# Screening of crystals of three elements for a chosen shear modulus

Using the unnamed code with r2SCAN+D3(BJ)-ATM, shear modulus is calculated candidate by candidate to find which of 12 crystals of three elements reaches 121.36 GPa within 6.00 GPa.

For each candidate, the mean nearest-neighbour distance from earlier calculations is shown below.

```
candidate,mean nearest-neighbour distance (Å)
Al3As2P (Cmc2_1),2.393
GaIn2N3 (Cm),2.030
ZrHfO4 (Cmmm),2.089
LiAlO2 (R-3m),1.951
Al3AsP2 (P3m1),2.377
ZrHf3N4 (Cmmm),2.250
ZrTaC2 (P4/mmm),2.272
In4SbN3 (P-43m),2.294
TiAl2Ag (P4/mmm),2.798
Mo4Te3Se5 (Pm),2.575
In2SeS (Pmn2_1),2.566
NbSiO4 (Cmmm),1.818
```

The choice of candidates relies on a trend from earlier results for crystals of three elements: a larger mean nearest-neighbour distance mostly goes with a lower shear modulus.

The first candidate, TiAl2Ag, gives a shear modulus of 56.37 GPa. A smaller mean nearest-neighbour distance is needed, and In2SeS (2.566 Å) is calculated next, returning 19.80 GPa. With In2SeS, the rule of thumb based on mean nearest-neighbour distance fails, and the result moves away from the target. The search continues. Since the value is too low, GaIn2N3 is tried next, having a smaller mean nearest-neighbour distance of 2.030 Å. It yields 69.71 GPa. Next is NbSiO4, whose mean nearest-neighbour distance of 1.818 Å is smaller. Its result is 171.35 GPa. A straight line through the last two results puts the target at a mean nearest-neighbour distance of about 1.922 Å. Closest among those left is LiAlO2 (1.951 Å), which gives 119.54 GPa. This identifies the crystal sought, which concludes the search.